Which of these 11 films with (100) faces has an ionisation energy of 5.14 eV, to within 0.20 eV? We work through them one at a time with HSE06@PBE in GPAW. The atomic positions and cell shapes used here were obtained earlier with PBE.

For each candidate, the band gap is known from earlier calculations and is given in the following table.

| candidate | crystal structure | film | band gap (eV) |
|---|---|---|---|
| Si2Sn(100) | I-4m2 | 8.3 Å, H-capped | 1.44 |
| Al2GaP2N(100) | I-4m2 | 7.3 Å | 1.66 |
| CdSO4(100) | Pmn2_1 | 16.4 Å | 4.63 |
| GaIn2P3(100) | I-4m2 | 8.2 Å | 1.90 |
| SiGe4(100) | C2/m | 11.6 Å, H-capped | 1.47 |
| In2SeS(100) | Pmn2_1 | 6.1 Å | 1.38 |
| As2Te3(100) | C2/m | 7.0 Å | 0.95 |
| CsLiTeO4(100) | I-4 | 12.1 Å | 4.52 |
| CO2(100) | P4_12_12 | 6.1 Å | 7.20 |
| HfGeO4(100) | I-4m2 | 5.8 Å | 4.04 |
| Mg4ZnS5(100) | C2/m | 10.6 Å | 2.26 |

A useful guide for films with (100) faces: in earlier results, a larger band gap mostly came with a higher ionisation energy. We choose candidates with this in mind. The first candidate is CsLiTeO4(100). Its ionisation energy comes out as 8.03 eV. To bring the value down we choose a smaller band gap: Al2GaP2N(100) has 1.66 eV and gives 5.50 eV. A linear estimate from the last two results points to a band gap of about 1.25 eV. The closest remaining candidate is In2SeS(100), at 1.38 eV. It gives 5.90 eV. This goes against our rule of thumb: In2SeS(100) took us away from the target. So the band gap is only a rough guide, and the search goes on. To bring the value down we choose a smaller band gap: As2Te3(100) has 0.95 eV and gives 5.08 eV. That is within the tolerance, so this is the crystal we were looking for.